I sought, among 10 single layers that contain sulfur, a crystal with an electron affinity of 6.1 eV within 0.1 eV. The electron affinity was computed with HSE03 in VASP, one candidate at a time. The crystal structures used here had previously been relaxed with PBEsol.

The table below gives the band gap for each candidate, as obtained in earlier calculations.

<table>
<tr><th>candidate</th><th>band gap (eV)</th></tr>
<tr><td>Sn3Se2S2O2</td><td>2.3</td></tr>
<tr><td>CoPS4</td><td>1.9</td></tr>
<tr><td>HfS3</td><td>1.7</td></tr>
<tr><td>Sc2SeS2</td><td>2.0</td></tr>
<tr><td>Sn3Se4S2</td><td>1.6</td></tr>
<tr><td>Sb4Se5S</td><td>1.4</td></tr>
<tr><td>Zr2Hf4Se7S5</td><td>1.2</td></tr>
<tr><td>Sn3Se3S2O</td><td>1.8</td></tr>
<tr><td>ZrSnS4</td><td>0.9</td></tr>
<tr><td>HfSeS</td><td>1.2</td></tr>
</table>

My choice is guided by earlier results for single layers that contain sulfur, in which those with a larger band gap mostly show a smaller electron affinity. A first calculation, for Sn3Se3S2O, gives 4.8 eV. Since the value falls short of the target, the next candidate should have a smaller band gap. I chose ZrSnS4 (0.9 eV) and obtained 6.1 eV. This is the crystal I was looking for, so the search ends here, after two runs.